To identify a crystal with a formation energy of -0.7574 eV/atom (tolerance 0.0800 eV/atom) among 12 crystals of space group P2/m that contain fluorine, candidates were calculated sequentially with PBEsol in Quantum ESPRESSO 7.5. Values of volume per atom for each candidate, from earlier calculations, are listed below.

```
candidate  volume per atom (Å³)
VCuI2F                    22.35
VCuBr2F                   19.40
CsRbBi2F8                 18.86
AlSbP2F2                  18.71
La4H2N3F                  16.73
Mn3FeF8                   12.57
Mn3NiF8                   12.28
NaLi2F3                    9.71
BaSrCa2F8                 15.48
NbCuBr2F                  19.73
La4N3F3                   17.03
Mn3CuF8                   12.29
```

In earlier results for crystals of space group P2/m that contain fluorine, volume per atom and formation energy mostly increase together. Candidates are chosen accordingly.

Mn3CuF8 is calculated first and gives -2.1024 eV/atom.

Too low. Moving to a larger volume per atom, the next run is La4H2N3F (volume per atom 16.73 Å³), with a result of -1.5738 eV/atom.

The result falls short of the target. The next candidate has a larger volume per atom: NbCuBr2F (19.73 Å³), which gives -0.7473 eV/atom.

This meets the target of -0.7574 eV/atom, so the search ends with this crystal after three runs.